### Finding the pressure that gives SiO2 (P3_121) a chosen minimum direct gap

Calculations with PBEsol in VASP 6.6.1 seek the pressure at which the minimum direct gap of SiO2 (P3_121) equals 6.170 eV, within 0.010 eV. The possible settings are 0, 2, 4 and 8 GPa. Values between them were not calculated.

The first run, at 0 GPa, gives 5.991 eV. A result that is too low at an extreme setting leaves settings on one side only. The search therefore continued with 2 GPa. This run gave 6.096 eV.

The last two runs define a straight line. It meets the target at about 3.4 GPa. The next run is at 4 GPa, the nearest setting. The result is 6.166 eV. The value is within the tolerance of the target, so the search stopped.